**Searching crystals of space group P6/mmm for a given bulk modulus**

The question addressed here is which of 12 crystals of space group P6/mmm reaches a bulk modulus of 175.90 GPa, allowing a deviation of 6.00 GPa. Candidates were calculated singly with MACE-MPA-0 in MACE. Earlier calculations provide the mean nearest-neighbour distance for every candidate, as given in the following table.

| candidate | mean nearest-neighbour distance (Å) |
|---|---|
| ZrCo6Si6 | 2.3727 |
| CaMg9Fe2 | 2.8292 |
| NbCo6Ge6 | 2.4382 |
| FeCoSn2 | 2.6239 |
| NbRh6Ge6 | 2.5296 |
| NbIr6Ge6 | 2.5583 |
| CaZn10Cd | 2.6994 |
| NbCo6Si6 | 2.3601 |
| LaRu3As2 | 2.6345 |
| HoB2 | 2.1434 |
| BaGe5 | 2.7965 |
| GaRh3Ge2 | 2.5497 |

Among crystals of space group P6/mmm, a larger mean nearest-neighbour distance has in earlier results mostly gone together with a lower bulk modulus, and the search makes use of this.

The search begins with ZrCo6Si6, which gives 202.48 GPa. The next candidate is NbCo6Ge6, selected for its larger mean nearest-neighbour distance of 2.4382 Å, since the previous value was too high. Its result is 176.48 GPa. The result falls within the tolerance, so this crystal is the one that was looked for, and the search ends after two runs.